The aim is to find, among 12 crystals of three elements, one with a volume per atom of 21.0 Å³, within 0.8 Å³. Candidates are calculated one after the other with PBE in the unnamed plane-wave code. Candidates, with their mean atomic mass as already known:

```
candidate  structure  mean atomic mass (u)
NbMo2Te6       P-31m                   117
Sc2SiF2        P-6m2                    31
Ge2Sb2Te      Cmc2_1                   103
ZnBe3Se4        Pmm2                    51
Li2NiO2        P-3m1                    21
CaPtH2        P6/mmm                    59
AlSi2Cl       P6/mmm                    30
In2SiS5         Cmcm                    52
ZnBe4Te        F-43m                    38
LiBC3           P4mm                    11
La2Zn5Si        Cmcm                    79
ZnBe3Te4      I4/mmm                    75
```

The choice of the next candidate follows a trend from earlier results for crystals of three elements: where the mean atomic mass is higher, the volume per atom is mostly larger as well.

1. The first candidate is NbMo2Te6. Its volume per atom comes out as 29.3 Å³.
2. Above target, so the next candidate is La2Zn5Si, with a lower mean atomic mass of 79 u. It gives 20.7 Å³.

The search ends with this crystal.